### Tuning the band gap of Ga2BAs2P (Imm2) by varying the biaxial strain in the (001) plane

Using VASP with vdW-DF-cx, we search for the biaxial strain in the (001) plane at which the band gap of Ga2BAs2P (Imm2) equals 0.27 eV within 0.01 eV. Before these calculations, all structures were relaxed using HSE06. The runs are restricted to 0, +1, +2 and +3 %, and no other settings can be used.

The first calculation is made at 0 % and gives 0.33 eV.

At the extreme setting the value is too high. With no setting further out to try, the search has to continue on the opposite side, and +2 % is the next candidate. Its result is 0.27 eV. This result is close enough to the target, so no further runs are needed.